On the choice of biaxial strain in the (001) plane for a specified mean nearest-neighbour distance in ZrPtGe (half-Heusler)

For ZrPtGe (half-Heusler), the biaxial strain in the (001) plane is sought at which the mean nearest-neighbour distance equals 2.6304 Å within a tolerance of 0.0010 Å. The calculations use PBEsol in Quantum ESPRESSO. At settings other than -4.5, -3, -1.5 and 0 %, no runs could be done.

The calculation at 0 % serves as a starting point and gives 2.6535 Å. It is known that stretching a crystal usually moves its atoms apart. With the current value too high, the search therefore moves to −1.5 %, where the result is 2.6429 Å.

A straight line fitted through the two latest points meets the target near −3.3 %. The closest setting available, −3 %, yields 2.6343 Å. The direction was correct, the step too small. Continuing to −4.5 % gives 2.6276 Å. The settings −4.5 % and −3 % are adjacent, and the target of 2.6304 Å lies between their results, but neither result falls within the tolerance. The closer of the two is −4.5 %, with 2.6276 Å. Linear interpolation between them reaches the target at about −3.9 %.

All runs of this section are collected in the following table in chronological order.

<table>
<tr><th>strain (%)</th><th>mean nearest-neighbour distance (Å)</th></tr>
<tr><td>0</td><td>2.6535</td></tr>
<tr><td>−1.5</td><td>2.6429</td></tr>
<tr><td>−3</td><td>2.6343</td></tr>
<tr><td>−4.5</td><td>2.6276</td></tr>
</table>